## Target ionisation energy among single layers

Goal: an ionisation energy of 5.797 eV, within 0.200 eV, among 12 single layers. One candidate per run, calculated with PBE0@PBE in GPAW 26.7.0. Before these calculations, each structure was relaxed with PBE+D3(BJ). From earlier calculations, the candidates have the following values of band gap:

```json
[
  {"candidate": "Sn2BrN", "band gap (eV)": 1.5},
  {"candidate": "Zr2HfSe6", "band gap (eV)": 1.9},
  {"candidate": "Ga3TeSe2", "band gap (eV)": 3.2},
  {"candidate": "WSe2", "band gap (eV)": 2.9},
  {"candidate": "InSe", "band gap (eV)": 3.0},
  {"candidate": "Mg2H2O3", "band gap (eV)": 4.9},
  {"candidate": "LiIO4", "band gap (eV)": 5.4},
  {"candidate": "Na2SnH6O6", "band gap (eV)": 6.4},
  {"candidate": "ZrHfSe2S2", "band gap (eV)": 2.1},
  {"candidate": "In8Te2Se5S", "band gap (eV)": 2.9},
  {"candidate": "MgCdCl4", "band gap (eV)": 6.5},
  {"candidate": "IO3", "band gap (eV)": 4.1}
]
```

Within single layers, candidates with a larger band gap have mostly shown a higher ionisation energy in earlier results, which directs the selection.

First, InSe is calculated. Its ionisation energy is 6.818 eV. Since the value is too high, the next candidate is Zr2HfSe6, whose band gap is smaller (1.9 eV). Result: 6.280 eV. Too high. A candidate with a smaller band gap is next, Sn2BrN (1.5 eV), which gives 5.848 eV. This crystal is the match, found after three runs.